Calculations with SCC-DFTB, performed in DFTB+, are used to find the biaxial strain in the (001) plane at which Si (diamond) has a minimum direct gap of 1.286 eV, allowing a deviation of 0.030 eV. Calculations are available only at the settings -2, -1, 0, +1 and +2 %.

The initial run is made at +1 % and gives 1.063 eV.

The value is below the target, and one result alone does not indicate the direction to go. A second run at 0 % gives 1.268 eV.

The result falls within the tolerance, which ends the search after two runs.